Selecting from crystals that contain aluminium by formation energy

This section searches 11 crystals that contain aluminium for one with a formation energy of −0.624 eV/atom, within 0.030 eV/atom, calculating one candidate at a time with LDA in CP2K.

Known values of mean atomic mass for all candidates:

| candidate | mean atomic mass (u) |
|---|---|
| AlSb (wurtzite) | 74.37 |
| AlGa2Sb4As (P-4m2) | 91.05 |
| Sc2AlN3 (C2/m) | 26.49 |
| Al2HgTe4 (P-42m) | 109.28 |
| AlInAs2 (P3m1) | 72.91 |
| Al10GaInP6N6 (P1) | 30.18 |
| AlGa2SbN4 (Pm) | 43.03 |
| Al3In2BN6 (Cm) | 33.79 |
| AlNi (Pnma) | 42.84 |
| AlPS4 (P222) | 31.03 |
| AlGaIn2P4 (P-42m) | 56.28 |

Since earlier results for crystals that contain aluminium show a higher formation energy mostly where the mean atomic mass is higher, the candidates are chosen with this in mind. A first calculation, for AlPS4, yields a formation energy of −0.670 eV/atom. The next candidate, Al3In2BN6, has a higher mean atomic mass (33.79 u), as the last result was too low. It gives −0.997 eV/atom. With Al3In2BN6, the result moved away from the target, so factors other than the mean atomic mass play a part. The search goes on. With the value below the target, AlGaIn2P4 is tried next for its higher mean atomic mass of 56.28 u. The result is −0.358 eV/atom. Next is AlGa2SbN4, with a mean atomic mass of 43.03 u, closest among the remaining candidates to the estimate of 46.92 u from a straight line through the last two results. It gives −0.513 eV/atom. This is too high, so a crystal with a lower mean atomic mass comes next: AlNi, whose mean atomic mass is 42.84 u. It gives −0.609 eV/atom. That is close enough to −0.624 eV/atom, so the search stops after five runs.